Calculations with SevenNet-l3i5 in SevenNet are used to find at which biaxial strain in the (001) plane the density of NiPt7Si4Ge4 (Pm) equals 11.984 g/cm³, within 0.005 g/cm³. Calculations are available only at 0, +0.5, +1 and +1.5 %.

A first run at 0 % yields 12.016 g/cm³. So far the value is too high. It is known that stretching a crystal usually lowers its density, and this points to +0.5 % as the next setting. The calculation there gives 11.984 g/cm³. The target is reached within the tolerance, and the search finishes here.